We seek the share of Cu replaced by Ag that brings the mean nearest-neighbour distance of CuGePS (R3m) to 2.21 Å, within 0.01 Å, using r2SCAN calculations in the unnamed code. The admissible settings are 0, 25, 50, 75 and 100 %, and no others.

First run, at 50 %: 2.25 Å. The value is too high. One run does not give the direction, so a second run follows at 100 %: 2.27 Å. Going the other way, to 0 %: 2.21 Å. This is within the tolerance, and the search ends.